Here the target is an in-plane stress of 2.192 GPa for Zr3Hf2CN4 (R-3m), within 0.400 GPa, and the quantity we vary is the biaxial strain in the (0001) plane. Calculations are done with PET-MAD-S 1.6 in UPET 0.3.1. Keep in mind that calculations are available only at -1, -0.5, +0.5 and +1 %, so the answer has to be one of these settings.

At +1 %, the first calculation yields 3.858 GPa. So far the result is too high. Recall that more stretching needs more tensile stress. Following that, we try -0.5 % next and obtain -1.988 GPa. Fitting a straight line to the last two results suggests +0.57 %. Rounding to the nearest available setting, we run +0.5 % and get 1.939 GPa. This is within the tolerance, so the search stops here.